### Screening of crystals of space group C2/c that contain oxygen for a target minimum direct gap

The minimum direct gap of 13 crystals of space group C2/c that contain oxygen is computed candidate by candidate at the PBEsol level in GPAW 26.7.0 until a value of 2.10 eV within 0.10 eV is obtained.

The mean atomic mass of each candidate, known beforehand, is listed below.

| candidate | mean atomic mass (u) |
|---|---|
| Sr2ScBiO6 | 53 |
| Al2Ge2O7 | 28 |
| CO2 | 15 |
| ZnCdSi2O6 | 33 |
| CaZnSi2O6 | 26 |
| In2O3 | 56 |
| Sr2ScNbO6 | 41 |
| NaInSi2O6 | 29 |
| Zn2Te3O8 | 49 |
| Zr3HfO8 | 48 |
| ScTaO4 | 48 |
| Al2Si2O7 | 20 |
| KSbO2 | 48 |

Among crystals of space group C2/c that contain oxygen, a smaller minimum direct gap has mostly been found together with a higher mean atomic mass in earlier work. The selection is guided accordingly.

The search begins with Al2Ge2O7, for which a minimum direct gap of 3.38 eV is calculated. As the result is too high, Sr2ScNbO6 is calculated next, its mean atomic mass of 41 u being higher. It yields 3.04 eV. Since this result is too high, a crystal with a higher mean atomic mass is selected next: Sr2ScBiO6, with 53 u, which gives 2.06 eV. With this value, the target of 2.10 eV is reached, and this crystal was taken as the answer after three runs.